### Dependence of the density of ZnSnO2 (P4mm) on the pressure

The aim is to find the pressure at which the density of ZnSnO2 (P4mm) reaches 6.102 g/cm³, within 0.040 g/cm³. Calculations with SevenNet-l3i5+D3(BJ) in SevenNet are used to answer this. Calculations are available only at the settings 0, 1, 2 and 4 GPa.

The search begins at 1 GPa, where the result is 5.916 g/cm³.
It is established that pressure raises the density. Since the value so far is too low, the search moved to 4 GPa, where the calculation gave 6.424 g/cm³.
The last two results, joined by a straight line, point to about 2.1 GPa. Since the nearest available setting is 2 GPa, the next run is made there. It gives 6.103 g/cm³.
This is close enough to the target of 6.102 g/cm³, and the search stops.